Matching a wanted mean nearest-neighbour distance among crystals that contain silicon

Among 14 crystals that contain silicon, one is sought whose mean nearest-neighbour distance is 2.555 Å, within 0.030 Å. Each candidate is calculated in turn, using SCAN in VASP 6.6.1.

The mean atomic mass is already known for all candidates. It is given in the table below.

| candidate | structure | mean atomic mass (u) |
|---|---|---|
| MgSiO3 | Cmcm | 20.1 |
| SiO2 | fluorite | 20.0 |
| YRh2Si2 | I4/mmm | 70.2 |
| ZrPtRuSi2 | I-4m2 | 88.7 |
| Si5C3 | Cmm2 | 22.1 |
| Mg4SiPbO8 | F-43m | 32.9 |
| PdPt3Si3Ge | Pm | 106.1 |
| HfSi2 | fluorite | 78.2 |
| Si4GeC3 | Amm2 | 27.6 |
| Si5C | I-4m2 | 25.4 |
| Ti3NiSi8 | Pm-3m | 35.6 |
| Ca6SiBiN2 | Fm-3m | 50.6 |
| TaNiSi2 | I4/mmm | 74.0 |
| ZrSiC2 | P3m1 | 35.8 |

Among crystals that contain silicon, the mean atomic mass and the mean nearest-neighbour distance mostly rise together. So a higher mean atomic mass points to a larger mean nearest-neighbour distance. This guides the next choice.

The search starts with HfSi2. It gives 2.687 Å. The result is too high. The next candidate is YRh2Si2, with a lower mean atomic mass of 70.2 u. It gives 2.516 Å. A linear estimate from the last two results places the target near a mean atomic mass of 72.0 u. The closest remaining candidate is TaNiSi2 (74.0 u). It gives 2.562 Å. That matches the target. No further crystal needs to be checked.